# A target ionisation energy among films with (110) faces

We look for a crystal among 10 films with (110) faces whose ionisation energy is 6.7 eV, to within 0.2 eV. Candidates are calculated one by one with PBE in SIESTA. Before these calculations, all structures had been relaxed with PBEsol.

Earlier calculations provide the band gap for all candidates. They are collected here.

| candidate | crystal structure | film | band gap (eV) |
|---|---|---|---|
| SiGe(110) | zinc blende | 11.7 Å, H-capped | 1.05 |
| SiGeO4(110) | I4_1md | 6.5 Å | 2.87 |
| CdGeAs2(110) | I-42d | 4.2 Å | 1.01 |
| ZnBe3O4(110) | Amm2 | 3.9 Å | 3.62 |
| Ga2InN3(110) | – | 10 Å, In at the surface | 0.29 |
| SnSe(110) | rock salt | 8.4 Å | 0.70 |
| GaN(110) | – | 10 Å, Ga at the surface | 1.69 |
| AlGaO3(110) | C2/m | 8.7 Å | 2.67 |
| YSc2N3(110) | I4/mmm | 4.6 Å | 0.33 |
| ScGa2N3(110) | – | 10 Å, Sc at the surface | 1.43 |

In earlier results for films with (110) faces, the ionisation energy was mostly higher when the band gap was larger. The next candidate is chosen with this in mind. The search begins with SiGe(110), and the result is 4.4 eV. Since the value falls short of the target, AlGaO3(110) was taken next because of its larger band gap of 2.67 eV. The result is 6.7 eV. The search therefore ends with this crystal.